The share of Si replaced by Ge at which the lattice parameter a of Si (diamond) reaches 5.460 Å, within 0.010 Å, is determined from calculations with Tersoff in LAMMPS 22 Jul 2025. Only the settings 0, 12.5, 50, 87.5 and 100 % could be sampled in the runs.

A first run at 87.5 % gives 5.628 Å.

As the value is too high and one run gives no indication of the direction to take, the calculation is repeated at 12.5 %, yielding 5.459 Å.

The target value, 5.460 Å, is thus reached within the tolerance, and the search was stopped.

Interpolating between the results, a value of exactly 5.460 Å corresponds to a setting of approximately 12.9 %.